# GeSiC2 (P-6m2): the pressure required for a given lattice parameter a

The question was at which pressure the lattice parameter a of GeSiC2 (P-6m2) reaches 3.147 Å, within 0.001 Å. It was answered by calculations with rev-vdW-DF2 in Quantum ESPRESSO. Calculations are restricted to the settings 0, 2, 4, 6 and 8 GPa, and no others can be run.

The first run, at 0 GPa, gave 3.170 Å. Because the result so far was too high and pressure usually shortens the lattice parameters, 2 GPa was chosen next. It gave 3.161 Å. From a straight line through the last two runs, the target is expected at about 5.1 GPa. The closest available setting is 6 GPa, and it gave 3.147 Å. The tolerance is met by this value, so the search was concluded.